This section searches 16 point defects in crystals that contain arsenic for one whose change in volume per atom equals 1.21 %, allowing a deviation of 0.10 %. Each candidate is calculated separately in UPET 0.3.1 with PET-OMat-S.

Earlier calculations provide the distance to the site's neighbours for every candidate. These values are collected below.

| candidate | crystal structure | defect | mean distance to neighbours (Å) |
|---|---|---|---|
| In7Sb5As2 | R3m | 4.76% Pb | 2.923 |
| LaPd2As2 | I4/mmm | Pt-doped, cell of 25 atoms | 2.550 |
| Na2Mg2SbAs | Pmma | Te-doped, cell of 24 atoms | 3.231 |
| Sr2AsF | P4/mmm | Se-doped, −3% biaxial strain in the (001) plane, cell of 32 atoms | 3.269 |
| FeNiAs4 | R-3m | Co-doped, cell of 24 atoms | 2.500 |
| Al2SbAs | P-4m2 | 25% Hg | 2.783 |
| In5As2P3 | Imm2 | Pb-doped, cell of 30 atoms | 2.726 |
| AlInAsP | P3m1 | Si-doped, cell of 36 atoms | 2.501 |
| MgGa2SnAs4 | I-42m | Al-doped, cell of 32 atoms | 2.505 |
| Al5SbAs4 | R3m | Ge-doped, cell of 40 atoms | 2.596 |
| Al4SbAs3 | P-43m | Sn-doped, cell of 32 atoms | 2.602 |
| LaNi2As2 | P4/nmm | 12.5% Si | 2.342 |
| In3AsPN | P3m1 | Si-doped, cell of 54 atoms | 2.561 |
| GaInAsP | Pmm2 | C-doped, cell of 32 atoms | 2.147 |
| Al3GaIn3As7 | R3m | Ge-doped, cell of 42 atoms | 2.488 |
| Al5GaAs6 | Cm | 10% Pb | 2.765 |

As earlier results for point defects in crystals that contain arsenic show, those with a larger distance to the site's neighbours mostly have a larger change in volume per atom as well, and this relationship informs the order in which candidates are examined.

The calculation for LaNi2As2 with 12.5% Si, taken first, gives -0.48 %.

Since the result falls short of the target, the next candidate is chosen with a larger distance to the site's neighbours. This is Pb-doped In5As2P3, with a distance to the site's neighbours of 2.726 Å, and its calculation yields 1.20 %.

Pb-doped In5As2P3 meets the target with 1.20 %, after two runs.